The target is a volume per atom of 21.033 Å³ for AlGaAsP (Pmm2). A deviation of up to 0.040 Å³ is acceptable. We change the biaxial strain in the (001) plane and calculate with MS2 in GPAW. Keep in mind that only a few settings are available. They are -3, -2, -1 and 0 %.

We begin at −1 %. The first run gives 21.517 Å³. The current value is too high. Here the physics helps, since stretching a crystal usually gives it more volume. The next setting is therefore −2 %. It gives 21.279 Å³. From the last two runs, a linear estimate gives about −3.0 %. The nearest available setting is −3 %. It yields 21.036 Å³. The result at −3 % is 21.036 Å³. That lies within the tolerance. The search ends here.